Target: a lattice thermal conductivity at 300 K of 11.93 W/(m K) for HfO2 (Pca2_1), within 0.09 W/(m K). Variable: strain along [100] under uniaxial stress. Method: PBEsol in the unnamed code. The set of possible settings is fixed. It consists of -0.5, 0, +0.5 and +1 %.

At +0.5 %, the first run gives 10.90 W/(m K). A second run is needed to find the direction, since the value is too low. At 0 % it gives 11.48 W/(m K). From the last two runs, a straight line puts the target at about -0.39 %. At -0.5 % the value is 11.99 W/(m K). The tolerance is met. The search stops here.